Which of 12 crystals that contain zirconium comes to a Young's modulus of 140 GPa, within 10 GPa? Calculations with PBEsol in CP2K 2026.2, made one candidate at a time, answer this. For each candidate, the formation energy was already available from earlier calculations. These values are as follows.

| candidate | formation energy (eV/atom) |
|---|---|
| ZrCu2Ag (Heusler) | -0.1072 |
| ZrHfSe2O2 (Pmm2) | -2.2267 |
| ZrCu2Au (Heusler) | -0.3386 |
| BaZrO3 (cubic perovskite) | -3.3948 |
| ZrAg (P4/mmm) | -0.0697 |
| ZrPb2O6 (P-3m1) | -1.5877 |
| Ba2ZrSnO6 (P4/mmm) | -2.7876 |
| ZrCd2 (cubic Laves) | -0.0363 |
| Zr3VC4 (Pm-3m) | -0.6943 |
| Zr3TaC4 (Pm-3m) | -0.9089 |
| Ba2ZrTiO6 (Fm-3m) | -3.3106 |
| Ba2ZrNbO6 (Fm-3m) | -3.1580 |

For crystals that contain zirconium, earlier results indicate that the Young's modulus is mostly lower where the formation energy is higher. I chose the candidates accordingly.

A first calculation for Zr3TaC4 gave 469 GPa.

With the result too high, a higher formation energy was called for, and ZrCd2 (-0.0363 eV/atom) came next, giving 120 GPa.

I estimated the required formation energy at about -0.0863 eV/atom with a straight line through the last two points. ZrAg, at -0.0697 eV/atom, was the closest match left and gave 98 GPa.

Contrary to the rule, ZrAg took the value further from the target, which shows that the formation energy alone does not decide. As the result was below the target, the next candidate needed a lower formation energy. Zr3VC4, with -0.6943 eV/atom, gave 427 GPa.

From the last two results, a linear estimate pointed to a formation energy of about -0.1494 eV/atom. Among the remaining candidates, ZrCu2Ag was closest, with -0.1072 eV/atom, and its result was 113 GPa.

A straight line through the last two results put the target at a formation energy of about -0.1577 eV/atom. Of the remaining candidates, ZrCu2Au came nearest (-0.3386 eV/atom) and gave 139 GPa.

That places the crystal within the tolerance, and the search among the candidates ended there.